This section finds the pressure that gives ZrHfO4 (P-4m2) a lattice parameter c of 5.114 Å, within 0.006 Å. All runs used PBEsol as implemented in VASP 6.6.1. Only 0, 3, 6, 9 and 12 GPa are available as settings for the runs.

At 0 GPa, the result is 5.154 Å. It is known that pressure usually shortens the lattice parameters. The result so far was too high, so the next setting was 6 GPa. This gave 5.085 Å.

From a straight line through the last two results, the target lies at about 3.5 GPa. At 3 GPa, the closest setting, the value is 5.117 Å. This lies within the tolerance, which ends the search after three runs.